Our task is to find a crystal. It should have a density of 7.8 g/cm³, within 0.4 g/cm³. The candidates are 10 crystals that contain carbon, and we calculate them one by one with PBEsol+D4 in VASP.

We already know the mean atomic mass of each candidate. They are shown in the table below.

```json
[
  {"candidate": "Sc2C", "structure": "antifluorite", "mean atomic mass (u)": 33.97},
  {"candidate": "HfC", "structure": "rock salt", "mean atomic mass (u)": 95.25},
  {"candidate": "CS2", "structure": "Cmce", "mean atomic mass (u)": 25.38},
  {"candidate": "CO2", "structure": "I-42d", "mean atomic mass (u)": 14.67},
  {"candidate": "SiC", "structure": "P6_3mc", "mean atomic mass (u)": 20.05},
  {"candidate": "WC", "structure": "Cmmm", "mean atomic mass (u)": 97.93},
  {"candidate": "ZrC", "structure": "rock salt", "mean atomic mass (u)": 51.62},
  {"candidate": "SiC", "structure": "wurtzite", "mean atomic mass (u)": 20.05},
  {"candidate": "TiC", "structure": "rock salt", "mean atomic mass (u)": 29.94},
  {"candidate": "NbC", "structure": "rock salt", "mean atomic mass (u)": 52.46}
]
```

We can use earlier results for crystals that contain carbon. In these, a higher mean atomic mass usually comes with a higher density. So the mean atomic mass helps us choose.

Let us begin with SiC (wurtzite). Its density is 3.3 g/cm³.

The target is higher than this. We move to a crystal with a higher mean atomic mass. That is ZrC, at 51.62 u. The result is 6.8 g/cm³.

By a straight line through the last two points, the target lies near 60.64 u in mean atomic mass. NbC (52.46 u) is nearest and gives 8.0 g/cm³.

Here we have found the crystal we were looking for. No more candidates need checking.